Using LDA in SIESTA, we calculate the electron affinity of one candidate after another from 11 films that contain oxygen until one comes within 0.100 eV of 4.432 eV. Before these calculations, the structures were relaxed with HSE06. Earlier calculations give the band gap for every candidate, as set out in the following table.

| candidate | crystal structure | film | band gap (eV) |
|---|---|---|---|
| CuScO2(11-20) | R-3m | 6.4 Å | 2.6 |
| TaNO(110) | P2_1/c | 10.5 Å | 1.7 |
| Li3AlGa2O6(010) | Cm | 9.2 Å | 1.9 |
| Ga2O3(010) | Pbcn | 7.5 Å | 0.9 |
| HfO2(101) | P4_2/nmc | 11.7 Å | 4.0 |
| ScTaO4(110) | P2/c | 11.0 Å | 3.3 |
| ZnGeO3(001) | Pnma | 10.0 Å | 1.4 |
| TaGaO4(001) | P2/c | 5.0 Å | 2.7 |
| K2Ge2Pb2O7(10-10) | P-3 | 15.0 Å | 2.4 |
| BaMoO4(001) | I4_1/a | 9.5 Å | 4.0 |
| ZrGeO4(101) | I4_1/a | 4.4 Å | 3.1 |

Earlier results for films that contain oxygen show that those with a larger band gap mostly have a smaller electron affinity. This guides the choice of the next candidate.

We start with ZnGeO3(001). Its electron affinity is 5.729 eV.

As the result lies above the target, the next choice is K2Ge2Pb2O7(10-10), with a larger band gap of 2.4 eV. It gives 2.280 eV.

The last two results, taken on a straight line, point to a band gap of about 1.8 eV. We therefore take Li3AlGa2O6(010), whose band gap of 1.9 eV is nearest, and obtain 4.391 eV.

This crystal is therefore the one we were looking for, and no further candidates need checking.